**TaWMo2 (P2/m): the biaxial strain in the (001) plane that gives the wanted in-plane stress**

Calculations with PBE in VASP are used to find the biaxial strain in the (001) plane at which TaWMo2 (P2/m) has an in-plane stress of -4.679 GPa, to within 0.800 GPa. No settings other than -2, -1, +1 and +2 % were considered in the runs.

The first calculation, at -2 %, results in -8.504 GPa. It is known that more stretching needs more tensile stress. As the current value is too low, -1 % is run next and gives -4.143 GPa. This result lies within the tolerance, so no further runs are made.